### Search for a target density among crystals of space group P4/nmm

Among 11 crystals of space group P4/nmm, the one with a density of 2.99 g/cm³, within 0.20 g/cm³, is sought. Candidates are calculated one after another with r2SCAN, using VASP. The candidates and their known mean atomic mass are listed below.

| candidate | mean atomic mass (u) |
|---|---|
| InSe2 | 91 |
| ZrReH | 93 |
| BaHCl | 58 |
| KSr | 63 |
| LaBeAsO | 60 |
| PbO | 112 |
| CuBiSeO | 92 |
| SiC | 20 |
| As2S | 61 |
| KZnPF | 39 |
| NiSi | 43 |

Earlier results for crystals of space group P4/nmm show that a higher mean atomic mass mostly goes with a higher density. This tendency guided the choice of candidates.

The first calculation, for NiSi, yields a density of 6.36 g/cm³.

The value exceeds the target. The next candidate therefore has a lower mean atomic mass: SiC, at 20 u, which gives 2.85 g/cm³.

This crystal is therefore the one sought.